Finding the biaxial strain in the (100) plane that gives Cs5Sr2As3 (I4/mmm) a target density

Here we search for the biaxial strain in the (100) plane that brings the density of Cs5Sr2As3 (I4/mmm) to 4.019 g/cm³ within 0.007 g/cm³, using PBE in VASP. Our choice is restricted to -0.75, 0, +0.75 and +1.5 %, because these are the only settings at which a run can be done.

The starting run at 0 % comes out at 4.075 g/cm³. So far the result is too high. We know that stretching a crystal usually lowers its density, and this tells us which side to move to. The next setting is +0.75 %, and it gives 4.040 g/cm³. The linear estimate from the two latest results is about +1.20 %. The closest setting to that is +1.5 %, which gives 4.006 g/cm³. Between +0.75 % and +1.5 % there is no further setting to try, and neither of them comes within the tolerance of the target, even though 4.019 g/cm³ lies between their results. The closer one is +1.5 %, giving 4.006 g/cm³. Drawing a straight line between the two results, the target is reached at about +1.21 %.